We want the strain along [010] under uniaxial stress at which Si11Ge (Pmm2) has a band gap of 0.97 eV, give or take 0.02 eV. To find it we run HSE06 calculations with VASP 6.6.1. The geometries used here come from an earlier relaxation with PBEsol. Now, runs can be done at 0, +1, +2 and +3 %, but not at any other setting.

Our opening run at 0 % yields 1.17 eV.

The first run lay at the limit of the available settings, and its value is too high. Of the settings left, +1 % is taken next. The result is 1.06 eV.

Following a straight line through the last two results lands us near +1.8 %. Running at the closest setting, +2 %, we get 0.96 eV.

That result is within the tolerance, and the search ends.